**Search over pressure for a target density in InGaZnO4 (R3m)**

At which pressure does the density of InGaZnO4 (R3m) come to 6.495 g/cm³, within 0.020 g/cm³? We answer this with calculations using PET-OMAD-S in UPET 0.3.1. We restrict the calculations to the settings 0, 2.5, 5 and 10 GPa, since the setup admits no others.

We begin with a run at 10 GPa. It gives 6.715 g/cm³.

So far the value is too high. We know that pressure raises the density. The next run therefore uses 2.5 GPa and returns 6.460 g/cm³.

The runs at 2.5 GPa and 10 GPa enclose the target. We place the next run at 5 GPa and get 6.549 g/cm³.

The target of 6.495 g/cm³ lies between the results for the neighbouring settings 2.5 GPa and 5 GPa, but neither result falls within the tolerance. The closest is 2.5 GPa with 6.460 g/cm³. A straight line between the two results reaches the target at about 3.5 GPa.